Using PBEsol in CP2K, I went through 8 crystals that contain selenium one at a time to find one with a Fermi velocity of 4.245 ×10⁵ m/s, allowing 0.090 ×10⁵ m/s. The mean nearest-neighbour distance of each candidate was already known from earlier calculations:

```
candidate,mean nearest-neighbour distance (Å)
CoNiSe2 (P-3m1),2.44
AlAuSe2 (P-3m1),2.67
InCoTeSe (P3m1),2.62
Cd2TeSe (R-3m),2.90
CuGeTeSe (P4/mmm),2.73
CdSe (rock salt),2.83
PdSe (P4_2/mmc),2.45
TlAgSe2 (I-4m2),2.73
```

In earlier results for crystals that contain selenium, the Fermi velocity was mostly higher when the mean nearest-neighbour distance was larger, which I used to pick the next candidate.

The first candidate was CoNiSe2, and its Fermi velocity came out as 3.254 ×10⁵ m/s. Too low, so I moved to a larger mean nearest-neighbour distance and tried InCoTeSe, whose mean nearest-neighbour distance is 2.62 Å. The result was 4.226 ×10⁵ m/s. That matched the target of 4.245 ×10⁵ m/s within the tolerance, which made this crystal the answer.